## Which biaxial strain in the (001) plane gives NiSe (rock salt) the density I want

I wanted the biaxial strain in the (001) plane at which NiSe (rock salt) has a density of 7.701 g/cm³, to within 0.008 g/cm³. To find it, I ran PBEsol in VASP. Runs are possible at 0, +0.5, +1 and +1.5 % and at no other settings.

Starting at 0 %, I get 7.761 g/cm³.

The result so far is too high. Since stretching a crystal usually lowers its density, I moved to +1 %, which gives 7.648 g/cm³.

The linear estimate from the last two points is about +0.53 %. I ran the closest available setting, +0.5 %, and got 7.705 g/cm³.

That is within the tolerance, so the search ends here.